**A worked example: share of Zn replaced by Hg and the mean nearest-neighbour distance of ZnS (zinc blende)**

Our question: at what share of Zn replaced by Hg does the mean nearest-neighbour distance of ZnS (zinc blende) reach 2.45 Å, within 0.01 Å? We answer it with PET-OMat-S calculations in UPET. The available settings are 0, 25, 50, 75 and 100 %. No values in between can be computed here.

The first run is at 0 %. It gives 2.36 Å. The first run sat at the edge of the available settings. Its result was too low, so every remaining candidate lies on one side. We try 50 % and get 2.43 Å. Draw a straight line through the last two runs. It reaches the target at about 64 %. The nearest available setting is 75 %. It gives 2.46 Å. This is close enough. At 75 % we get 2.46 Å, which meets the target. We needed three runs.